### Finding the strain along [100] under uniaxial stress at which Al3GaIn2N6 (Cm) reaches a target mean nearest-neighbour distance

The question: at which strain along [100] under uniaxial stress does the mean nearest-neighbour distance of Al3GaIn2N6 (Cm) reach 1.9331 Å, within 0.0007 Å? We answer it with PET-MAD-S 1.6+D3(BJ) calculations in UPET 0.3.1. The available settings are -2.4, -1.2, 0, +1.2 and +2.4 %. No other values can be run.

The first run is at 0 %. It gives 1.9343 Å.

So far the value is too high. Physics helps here: stretching a crystal usually moves its atoms apart. The next run therefore uses −1.2 % and gives 1.9310 Å. The neighbours −1.2 % and 0 % enclose the target of 1.9331 Å. Still, neither result is within the tolerance. The best available setting is 0 %, with 1.9343 Å. A linear estimate places the target at roughly −0.4 %.